The task is to find, among 15 crystals of three elements, a crystal whose Fermi velocity is 2.05 ×10⁵ m/s within 0.30 ×10⁵ m/s. The calculations use LDA in GPAW. They are done one candidate at a time.

Earlier calculations give the mean nearest-neighbour distance of each candidate. The table lists these values.

\begin{tabular}{lrr}
\hline
candidate & structure & mean nearest-neighbour distance (Å) \\
\hline
Fe2CO & R-3m & 1.9637 \\
NbWMo2 & Heusler & 2.7214 \\
AlGaNi2 & Heusler & 2.4600 \\
AuPd2Bi & Heusler & 2.8224 \\
FeOs2Sn & Heusler & 2.6477 \\
TiTaMo2 & Heusler & 2.7156 \\
LiGaAg2 & Heusler & 2.6693 \\
TaNiSi & half-Heusler & 2.4108 \\
TiNbMo2 & P2/m & 2.6756 \\
HfMoC2 & P-3m1 & 2.2290 \\
InAuPd2 & Heusler & 2.7458 \\
CuBSe2 & P3m1 & 2.0940 \\
MgScAu2 & Heusler & 2.8316 \\
NiIrSi & half-Heusler & 2.3596 \\
ZrRuSb & half-Heusler & 2.6917 \\
\hline
\end{tabular}

The trend holds within crystals of three elements. Earlier results link a larger mean nearest-neighbour distance to a higher Fermi velocity in most cases. So the mean nearest-neighbour distance guides the choice.

We calculate HfMoC2 first. Its Fermi velocity is 3.30 ×10⁵ m/s. Above the target, so we move to a smaller mean nearest-neighbour distance. CuBSe2 (2.0940 Å) yields 3.60 ×10⁵ m/s. This goes against the rule of thumb: CuBSe2 lies further from the target. The mean nearest-neighbour distance alone does not decide the outcome. We go on. We are above the target. We pick a crystal with a smaller mean nearest-neighbour distance. That is Fe2CO, with 1.9637 Å, and it gives 1.96 ×10⁵ m/s. This is the crystal we wanted. No further candidates are needed.